## Matching a wanted band gap among crystals that contain magnesium

Which of 9 crystals that contain magnesium has a band gap of 1.847 eV, to within 0.080 eV? We calculate the band gap with LDA in FLEUR, one candidate at a time. Before these calculations, the structures were relaxed with a different method, PBEsol. Each candidate's mean atomic mass is already available. The table below collects these values.

```
candidate     structure  mean atomic mass (u)
MgIn2              C2/m                    85
MgS         zinc blende                    28
MgCd3Se2S2         P3m1                    73
Mg3Sc        Cu3Au type                    29
SrMg2N2           P-3m1                    33
MgCdO2            P-4m2                    42
Mg2ZnTe3          P-3m1                    83
MgZnO2             Cmmm                    30
MgIn          CsCl type                    70
```

We let earlier results for crystals that contain magnesium guide the choice. In those, a higher mean atomic mass mostly came with a smaller band gap. Our first candidate, MgCd3Se2S2, has a band gap of 0.711 eV. The result is below the target. We therefore try MgCdO2, with a lower mean atomic mass of 42 u, and obtain 0.983 eV. Too low, then, and so the next candidate should have a lower mean atomic mass. We take MgS (28 u) and find 3.218 eV. The last two results, joined by a straight line, reach the target at a mean atomic mass of roughly 37 u. SrMg2N2, with 33 u, is the nearest candidate left, and its result is 1.849 eV. That is close enough to the target of 1.847 eV, so this crystal is our answer.